Among 11 films with (001) faces, the aim is to find one with an ionisation energy of 6.509 eV, within 0.200 eV. The ionisation energy is calculated with HSE06@PBE in GPAW, one candidate at a time. The geometries used here come from an earlier relaxation with r2SCAN. Previous calculations have determined the band gap of all candidates. The table gives these results.

| candidate | crystal structure | film | band gap (eV) |
|---|---|---|---|
| CsI3(001) | Pnma | 15.1 Å | 2.8 |
| PbSe(001) | rock salt | 12.4 Å | 1.4 |
| TaAlO4(001) | P2/c | 9.8 Å | 4.9 |
| GeSnO4(001) | I4_1/a | 8.0 Å | 3.0 |
| NaReO4(001) | I4_1/a | 11.5 Å | 5.2 |
| Si3Ge2(001) | C2/m | 16.1 Å, H-capped | 1.5 |
| LiBr(001) | rock salt | 16.5 Å | 6.0 |
| InI(001) | Cmcm | 9.3 Å | 2.3 |
| Pb3TeSe2(001) | Immm | 19.8 Å | 0.6 |
| NaBF4(001) | Cmcm | 10.4 Å | 10.0 |
| AlAs(001) | Pa-3 | 13.9 Å | 1.7 |

Earlier work on films with (001) faces links the band gap to the ionisation energy. Where the band gap is larger, the ionisation energy is mostly higher as well. This guides the selection.

First, Pb3TeSe2(001) is examined. Its ionisation energy is 4.656 eV. This result is too low. A crystal with a larger band gap is taken next. This is GeSnO4(001), with a band gap of 3.0 eV, and it gives 9.208 eV. The last two results define a straight line that meets the target at a band gap near 1.6 eV. The candidate AlAs(001), with 1.7 eV, comes closest. The calculation gives 5.652 eV. A linear estimate from the last two results places the target near a band gap of 2.0 eV. The closest remaining candidate is InI(001), at 2.3 eV. Its result is 5.616 eV. Contrary to the expected trend, InI(001) takes the value further from the target. This shows that the band gap is not the only factor. The search continues. Since the result is too low, a candidate with a larger band gap is chosen. CsI3(001) has a band gap of 2.8 eV and gives 6.590 eV. This crystal is therefore the one sought, and the search ends.